## The strain along [111] under uniaxial stress at which SiC (zinc blende) reaches a target volume per atom

At which strain along [111] under uniaxial stress does SiC (zinc blende) have a volume per atom of 10.52 Å³, within 0.03 Å³? We answer this question with PBEsol calculations in GPAW 26.7.0. Our runs are limited to the settings -3, -1.5, 0, +1.5 and +3 %.

At 0 %, our first run yields 10.39 Å³.

So far the result is too low. We know that stretching a crystal usually gives it more volume. This points to +1.5 %, which yields 10.52 Å³. This lies within the tolerance of the target, so the search ends after two runs.